**Finding a target effective electron mass among crystals that contain hafnium**

Among 16 crystals that contain hafnium, the question is which has an effective electron mass of 0.62 mₑ, within 0.04 mₑ. To answer it, candidates are calculated in turn with PW91 in SIESTA. Before these calculations, the structures had been relaxed with another method, PBE.

Earlier calculations give the band gap for every candidate, as listed below.

| candidate | structure | band gap (eV) |
|---|---|---|
| Sr3Zr2HfO9 | P-3m1 | 3.34 |
| Ca3Zr2HfO9 | P-3m1 | 3.32 |
| BaSrHfTiO6 | F-43m | 2.41 |
| Sr2ZrHfO6 | P4/mmm | 3.35 |
| Y4ZrHf3O14 | R-3m | 3.17 |
| Zr2HfGe3O9 | P-3m1 | 1.90 |
| HfAl2PbO6 | Imm2 | 3.04 |
| Y2ZrHfO7 | Imma | 3.04 |
| Y4Zr3HfO14 | R-3m | 2.94 |
| HfGeO4 | P-4m2 | 0.87 |
| ZrHfSiGeO8 | I-4 | 4.09 |
| BaSrHfPbO6 | F-43m | 2.01 |
| Hf2SiGeO8 | I-4 | 4.32 |
| Ba3Zr2HfO9 | P-3m1 | 3.18 |
| MgSc6HfO12 | C2 | 3.88 |
| HfSn3O8 | Pmmm | 1.14 |

Within crystals that contain hafnium, the effective electron mass has mostly been larger where the band gap is larger, according to earlier results. This rule, limited to crystals that contain hafnium, steers the choice of candidates.

First calculated is ZrHfSiGeO8, and the result is 1.46 mₑ.

That is too high, so the next candidate has a smaller band gap: BaSrHfPbO6, with 2.01 eV. It gives 0.30 mₑ.

Joining the last two results by a straight line, the target falls at a band gap of roughly 2.58 eV. Among those left, BaSrHfTiO6 with 2.41 eV is nearest, and its result is 0.64 mₑ.

The search ends with this crystal, after three runs.